Screening crystals of space group P3m1 for a target maximum zone-centre phonon frequency without LO shift

In this protocol the maximum zone-centre phonon frequency without LO shift of 10 crystals of space group P3m1 is calculated one crystal after the other with PET-OMat-S in UPET until one of them reaches 292 cm⁻¹ within 20 cm⁻¹. The starting point is the volume per atom of the candidates, taken from earlier calculations and given in the following table.

| candidate | volume per atom (Å³) |
|---|---|
| TiAl3Cu | 16.649 |
| AlGa2P2N | 17.625 |
| Ga2CS | 16.504 |
| Al2GaN3 | 11.015 |
| TaSi4C5 | 11.244 |
| Si4GeSn2C5 | 13.958 |
| In3NiAg | 20.612 |
| NiCuSbAs | 17.098 |
| EuSiN2 | 14.183 |
| AlBPN | 11.649 |

Earlier results for crystals of space group P3m1 show that those with a larger volume per atom mostly have a lower maximum zone-centre phonon frequency without LO shift, and this guides the choice of the next candidate. As the first candidate we take Al2GaN3. Its maximum zone-centre phonon frequency without LO shift comes out at 759 cm⁻¹. This is too high, so the next candidate should have a larger volume per atom. We choose In3NiAg, whose volume per atom is 20.612 Å³, and obtain 189 cm⁻¹. From the last two results on a straight line, the target lies at about 18.878 Å³ in volume per atom. The run on AlGa2P2N (17.625 Å³) gives 662 cm⁻¹. With the target set at 292 cm⁻¹, the computed values and the rule behind the search indicate that the crystal sought should have a volume per atom somewhere between 17.625 Å³ and 20.612 Å³. None of the untried candidates lies in that range, so the search ends after three runs. The result that came nearest was 189 cm⁻¹, obtained for In3NiAg.